**Crystals that contain lithium: search by effective hole mass**

Among 8 crystals that contain lithium, one with an effective hole mass of 1.03 mₑ (tolerance 0.05 mₑ) is wanted. Candidates are calculated singly with PBE+D3(BJ) in VASP. All calculations start from structures relaxed with PBE.

The band gap of each candidate is known from earlier calculations:

```
candidate            band gap (eV)
NaLiSe2 (P3m1)                0.33
BaSrLi8B4O12 (Cmmm)           4.07
LiAgF2 (R-3m)                 1.87
SrLi8MgB4O12 (P2/m)           4.56
Na2Li2SeS3 (P3m1)             0.89
NaLiSeS (P3m1)                0.65
NaLiS2 (P3m1)                 1.16
Na2Li2Se3S (P3m1)             0.48
```

For crystals that contain lithium, earlier results link a larger band gap to a larger effective hole mass in most cases. This trend guides which candidate is tried next. For Na2Li2Se3S, the first candidate, the calculated effective hole mass is 1.31 mₑ. Above the target, so the search turns to a smaller band gap. NaLiSe2, at 0.33 eV, yields 1.00 mₑ. The search therefore ends here, with this crystal as the one sought.